This entry seeks the biaxial strain in the (001) plane at which W5Se4S6 (Cm) has a mean nearest-neighbour distance of 2.427 Å. A deviation of 0.001 Å is accepted. The runs use r2SCAN+D3(BJ) in VASP. The permitted settings are -2.4, -1.6, -0.8 and 0 %. Runs at other settings are not possible.

Starting at -0.8 % gives a value of 2.434 Å. It is known that stretching a crystal usually moves its atoms apart. The value reached so far is too high. The next run therefore uses -2.4 %. Its result is 2.427 Å. The tolerance is met. The search is complete after two runs.